# Finding the pressure that gives MgZnHg2O4 (Pmmm) a chosen density

Using PBE in VASP, I searched for the pressure at which MgZnHg2O4 (Pmmm) has a density of 9.04 g/cm³, with a tolerance of 0.05 g/cm³. Because the available runs cover just 0, 4, 8 and 16 GPa, the question can only be answered to the resolution of these settings.

The search began with a run at 16 GPa, giving 9.79 g/cm³. It is known that pressure raises the density. As the result up to this point was too high, this pointed towards 8 GPa, which gave 9.38 g/cm³. A linear estimate from the last two runs puts the target at roughly 1.4 GPa, so the next run was at 0 GPa, the closest setting available. It gives 8.88 g/cm³. A straight line through the last two runs reaches the target at about 2.6 GPa. The nearest available setting is 4 GPa, which gives 9.14 g/cm³. Although 9.04 g/cm³ falls between the results for the adjacent settings 0 GPa and 4 GPa, neither result is within the tolerance, so no suitable setting was found. The best available is 4 GPa, which gives 9.14 g/cm³. A linear estimate between the two places the target at about 2.5 GPa.